# Tuning the density of GeSnO4 (I-4m2) through the biaxial strain in the (100) plane

To see where the density of GeSnO4 (I-4m2) comes to 6.426 g/cm³ within 0.020 g/cm³, I varied the biaxial strain in the (100) plane and calculated each case with rigid-ion Morse in LAMMPS. Of all the settings, only -4.5, -3, -1.5 and 0 % are open to me for runs.

At 0 %, the first result was 6.045 g/cm³.

The last result was too low, and since stretching a crystal usually lowers its density, -1.5 % was the sensible next setting. That run gave 6.161 g/cm³.

Following a straight line through the last two results, I expected the target near -4.9 %. So I tried -4.5 %, the nearest setting, and got 6.416 g/cm³.

This is close enough to 6.426 g/cm³, and the search ended with that run.